Finding a crystal with a wanted transverse speed of sound among crystals that contain strontium

We want to find, among 11 crystals that contain strontium, one with a transverse speed of sound of 3.281 km/s give or take 0.080 km/s. Each candidate is calculated in turn using VASP with PBEsol.

Here is the volume per atom for each candidate, as found in earlier calculations.

| candidate | structure | volume per atom (Å³) |
|---|---|---|
| BaSrMn2F12 | R-3m | 12.91 |
| SrCaZr2O6 | Cmmm | 13.42 |
| SrHfAl2O6 | P4/mmm | 9.92 |
| SrSc2TiO6 | Imm2 | 12.24 |
| SrCaFe4As4 | Cmmm | 16.47 |
| BaSr3S4 | Pm-3m | 28.10 |
| SrSnTe2 | P4/mmm | 33.92 |
| SrZrN2 | R-3m | 14.29 |
| Sr6SnO8 | Fm-3m | 17.16 |
| Sr6TiO8 | Fm-3m | 16.56 |
| SrFeO3 | cubic perovskite | 10.93 |

Previous results for crystals that contain strontium show transverse speed of sound mostly decreasing as volume per atom increases, so the candidates are chosen with that in mind. The first candidate is SrSc2TiO6, and its transverse speed of sound comes out at 3.425 km/s. We need to come down, so we try SrCaZr2O6, whose volume per atom of 13.42 Å³ is larger. The calculation gives 4.326 km/s. This did not go as the rule of thumb suggested: SrCaZr2O6 took us further from the target, so there is more to it than the volume per atom. We need to come down, so we try Sr6SnO8, whose volume per atom of 17.16 Å³ is larger. The calculation gives 3.307 km/s. Since the value is within the tolerance, this is the crystal the search was meant to find.